Using LDA in VASP, runs on ZrHfAl4C5 (R3m) are made at several values of pressure until the lattice parameter a comes to 3.287 Å, within 0.001 Å. It should be recorded that runs were possible at 0, 1.5, 3, 4.5 and 6 GPa and at no other settings.

The series began at 0 GPa, with a result of 3.302 Å. It is known that pressure usually shortens the lattice parameters. As the present value is too high, the search moved to 3 GPa, which gave 3.287 Å. This result falls within the accepted tolerance around the target of 3.287 Å. No further setting was tested.